Search over biaxial strain in the (001) plane for CsLiH4SO5 (Cm). Target band gap: 4.47 eV ± 0.03 eV. Method PBE, program VASP. The available settings are -3, -1.5, 0, +1.5 and +3 %, and no others can be run.

The first calculation, at +1.5 %, returns 4.34 eV. Below target. One run does not show which way to go, so +3 % is tried next: 4.18 eV. Drawing a line through the last two results gives about +0.3 %. At 0 % the result is 4.49 eV. Close enough to the target of 4.47 eV. Search finished.